# Finding a crystal with a chosen surface energy among films with (001) faces

I searched 15 films with (001) faces for a surface energy of 1.48 J/m², allowing 0.09 J/m² either way, calculating one candidate at a time with PET-OMat-S in UPET.

Each candidate's mean nearest-neighbour distance is known from earlier calculations and is given in the following table.

```
candidate      crystal structure    film  mean nearest-neighbour distance (Å)
ZrC(001)               rock salt  18.8 Å                                2.319
FeMoSi2(001)                P2_1   4.7 Å                                2.393
HfCo4Ge6(001)              I-42m  12.8 Å                                2.366
PtSi(001)                   Pnma  11.9 Å                                2.433
HfTiSi4(001)                P2/c   6.0 Å                                2.512
FeB(001)                    Pnma   6.0 Å                                1.907
YPt(001)                    Pnma  11.0 Å                                2.833
SnSe(001)              rock salt  12.0 Å                                2.773
CrB(001)                    Cmcm   8.7 Å                                1.944
Ti2N(001)                 rutile   6.1 Å                                1.985
YSc2N3(001)                 Immm  14.7 Å                                2.212
Li9Al4(001)                  P-1  15.4 Å                                2.701
MoO2(001)               P4_2/mnm   6.4 Å                                1.892
Co(001)                      fcc   3.5 Å                                2.390
Ni(001)                      fcc  21.1 Å                                2.466
```

I chose candidates using a trend from earlier results for films with (001) faces. Within this group, a larger mean nearest-neighbour distance is mostly accompanied by a lower surface energy.

First I calculated FeB(001) and got 2.82 J/m². The value lies above the target, so I went on to ZrC(001), whose mean nearest-neighbour distance is larger (2.319 Å). It gave 1.56 J/m². The value is close enough to 1.48 J/m², so this crystal is the one I wanted, found after two runs.